Among 14 crystals that contain cadmium, we look for a longitudinal speed of sound of 4.95 km/s, within 0.10 km/s, and run r2SCAN in the unnamed plane-wave code on one candidate at a time. Each candidate already has a calculated mean nearest-neighbour distance, shown in the table.

```
candidate             mean nearest-neighbour distance (Å)
Zn3CdO4 (Pm-3m)                                      2.20
ZnCd3Te2Se2 (Fmm2)                                   2.60
ZnCd5SeS5 (P31m)                                     2.47
Zn2Cd3Hg3Se8 (Cmm2)                                  2.54
ZnCdO2 (P4/mmm)                                      2.26
MgCdS2 (P-3m1)                                       2.67
Ti3CdC (Pm-3m)                                       2.29
YCd4SbO4 (P4/mmm)                                    2.32
In2Cd (antifluorite)                                 2.98
ZnCdO2 (R3m)                                         2.02
CdSiAs2 (I-42d)                                      2.44
YCd3 (Fm-3m)                                         3.09
CdO (P6_3mc)                                         2.19
ZnCdSn2O4 (P4/mmm)                                   2.38
```

The search draws on earlier results for crystals that contain cadmium, in which the longitudinal speed of sound is mostly lower where the mean nearest-neighbour distance is larger. YCd3 comes first and gives 3.56 km/s. Since the value lies below the target, we choose a smaller mean nearest-neighbour distance and calculate ZnCd3Te2Se2 (2.60 Å), which gives 3.55 km/s. ZnCd3Te2Se2 breaks the rule of thumb, since its result moves away from the target. Other factors besides the mean nearest-neighbour distance matter, so the search continues. Since the value lies below the target, we choose a smaller mean nearest-neighbour distance and calculate ZnCdO2 (P4/mmm) (2.26 Å), which gives 5.71 km/s. From a linear estimate, the target lies at a mean nearest-neighbour distance of about 2.38 Å. Among the candidates left, ZnCdSn2O4 is closest with 2.38 Å, giving 4.92 km/s. With this result the search finds its crystal and stops after four runs.